**Searching among crystals of space group P-3m1 that contain carbon for a target transverse speed of sound**

Which of 8 crystals of space group P-3m1 that contain carbon has a transverse speed of sound of 6.56 km/s, within 0.05 km/s? The transverse speed of sound is calculated for one candidate at a time, with HSE06 in the unnamed plane-wave code. The candidates and their known mean atomic mass are as follows.

| candidate | mean atomic mass (u) |
|---|---|
| Zr2VC3 | 44.90 |
| Ta2VC3 | 74.81 |
| Ti2VC3 | 30.45 |
| ZrTiC2 | 40.78 |
| ZrTaC2 | 74.05 |
| TiAlWC | 67.67 |
| Nb2VC3 | 45.46 |
| ZrNbC2 | 52.04 |

Since earlier results for crystals of space group P-3m1 that contain carbon show that a higher mean atomic mass mostly comes with a lower transverse speed of sound, the candidates are chosen with this in mind.

The search opens with Nb2VC3. Its transverse speed of sound is 5.49 km/s. This is too low, so a crystal with a lower mean atomic mass is chosen next: ZrTiC2, with a mean atomic mass of 40.78 u. It gives 5.55 km/s. Since the value lies below the target, Ti2VC3 follows, with its lower mean atomic mass of 30.45 u. It yields 6.54 km/s. This agrees with the target of 6.56 km/s within the tolerance, which identifies the crystal sought after three runs.